Setting the volume per atom of Ti3CN2 (Immm) by biaxial strain in the (010) plane

For Ti3CN2 (Immm), I searched for the biaxial strain in the (010) plane that gives a volume per atom of 9.866 Å³, within 0.040 Å³. The runs used MACE-MPA-0 in MACE 0.3.16. The settings available to me are -2.4, -1.2, 0, +1.2 and +2.4 %, and nothing in between.

I started at 0 %. That gives 9.673 Å³. Right now the value is too low. Since stretching a crystal usually gives it more volume, I moved to +2.4 %. The value there is 10.041 Å³.

From the last two runs, a linear estimate gives about +1.3 %. The closest available choice is +1.2 %. The result there is 9.855 Å³. This one is within the tolerance. The search is finished.

The table below lists every run in the order it was done.

| strain (%) | volume per atom (Å³) |
|---|---|
| 0 | 9.673 |
| 2.4 | 10.041 |
| 1.2 | 9.855 |